**Search over biaxial strain in the (110) plane for a target volume per atom of YScInN3 (I4mm)**

At which biaxial strain in the (110) plane does YScInN3 (I4mm) reach a volume per atom of 13.46 Å³, within 0.04 Å³? This is determined by calculations with PET-OMat-S in UPET 0.3.1. Calculations are available only at 0, +1.5, +3 and +4.5 %.

A first calculation at +3 % gives 13.69 Å³.

The current value is too high. Since stretching a crystal usually gives it more volume, the next setting is +1.5 %, which gives 13.44 Å³. That lies within the tolerance, so no further runs are made.